The biaxial strain in the (0001) plane is sought at which the volume per atom of MgGeN2 (R3m) comes to 12.4 Å³, to within 0.1 Å³. Runs use PET-MAD-S 1.6 with UPET. The answer is limited to the computed settings, which are -2.4, -1.2, 0, +1.2 and +2.4 %.

At 0 %, the starting point, the result is 11.9 Å³. The current result is too low, and stretching a crystal usually gives it more volume. The search therefore moves to +1.2 %. This gives 12.2 Å³.

Drawing a straight line through the last two runs puts the target near +2.0 %. The closest available setting is +2.4 %, which gives 12.4 Å³. With this run the target of 12.4 Å³ is reached within the tolerance, after three runs in all.